My target is a Poisson's ratio of 0.3742 for AgTe3 (Im-3m), with a tolerance of 0.0020. I vary the share of Te replaced by Se and calculate each setting with PET-OMAD-S in UPET. For this question I am limited to the settings 0, 33.3, 66.7 and 100 %, and I cannot place runs between them.

My first calculation was at 33.3 %. The result is 0.3455. The value is too low so far. With only one point the direction is unknown, so next I calculated at 100 % and got 0.3755. That is close enough to the target of 0.3742, and the search ends here.